Dependence of the band gap of AlGa3O6 (Cm) on the strain along [100] under uniaxial stress

The aim is to find the strain along [100] under uniaxial stress at which the band gap of AlGa3O6 (Cm) reaches 2.54 eV, within 0.01 eV. Calculations with PBEsol in Quantum ESPRESSO 7.5 are used to answer this. Calculations are available only at the settings 0, +1.2, +2.4 and +3.6 %.

A first calculation at 0 % gives a value of 2.66 eV.

First run: extreme setting, value too high. Only the settings on one side remain, so +1.2 % comes next. Result: 2.62 eV.

The last two results, joined by a straight line, point to about +3.6 %. Since the nearest available setting is +3.6 %, the next run is made there. It gives 2.54 eV.

The result falls within the tolerance, which ends the search after three runs.

For reference, the runs described above are given below in the order in which they were made.

| strain (%) | band gap (eV) |
|---|---|
| 0 | 2.66 |
| 1.2 | 2.62 |
| 3.6 | 2.54 |